# A target longitudinal speed of sound among crystals of space group C2/m

Among 9 crystals of space group C2/m, the task is to identify a crystal whose longitudinal speed of sound equals 3.5 km/s within 0.2 km/s. Each candidate in turn is calculated with PBEsol in the unnamed code.

The following table gives the mean atomic mass of each candidate, which is known beforehand.

```
candidate,mean atomic mass (u)
Al4SnO8,27
YAlN2,36
Mg2TaN3,45
HfZn3Al2Ga,71
Sr4GeSnO8,48
Cs2CuAuO2,93
YSc5N6,33
GeSn2Se4,89
ZnCd2C3N6,34
```

Earlier results for crystals of space group C2/m indicate that a higher mean atomic mass mostly goes together with a lower longitudinal speed of sound. The choice of candidates was based on this.

Starting with YSc5N6, the calculated longitudinal speed of sound is 9.3 km/s. This is too high, so a crystal with a higher mean atomic mass is tried next: Cs2CuAuO2, whose mean atomic mass is 93 u. It gives 2.2 km/s. A straight line through the last two results puts the target at a mean atomic mass of about 82 u. Of the remaining candidates, GeSn2Se4 comes nearest, with 89 u, and it gives 3.4 km/s. This value meets the target within the tolerance, so this crystal is the one being looked for.